## Choosing the shear strain between [1-100] and [0001] at which Mn3Ir (P6_3/mmc) attains a required mean nearest-neighbour distance

This section looks for the shear strain between [1-100] and [0001] at which the mean nearest-neighbour distance of Mn3Ir (P6_3/mmc) comes to 2.4251 Å (to within 0.0020 Å). The calculations use PBE in VASP. Only the settings 0, +1.8, +3.6 and +5.4 % are available for calculation.

The search starts at 0 %. The result there is 2.4595 Å. With the first setting already at the limit of the range and its result too high, every remaining candidate lies on one side. Next in line is +1.8 %, with a result of 2.4556 Å. The last step went the right way but not far enough, so the next run is at +3.6 %, further on. It gives 2.4436 Å. The last two points, joined by a straight line, reach the target at about +6.4 %. The closest available setting, +5.4 %, gives 2.4259 Å. This is within the tolerance of the target, and the search is complete.